# Adjusting biaxial strain in the (100) plane to bring Cd2SnO4 (Pbam) to a target in-plane stress

I want the biaxial strain in the (100) plane at which Cd2SnO4 (Pbam) has an in-plane stress of -3.0 GPa, to within 0.6 GPa. The runs are r2SCAN+SOC calculations in the unnamed plane-wave code. The settings available to me are -2.4, -1.2, +1.2 and +2.4 %, and no others.

Run 1, at -2.4 %, gives -6.3 GPa.

More stretching needs more tensile stress. With the current value too low, that points me to -1.2 %, and the run there gives -3.1 GPa. That is within the tolerance, so I stop here after two runs.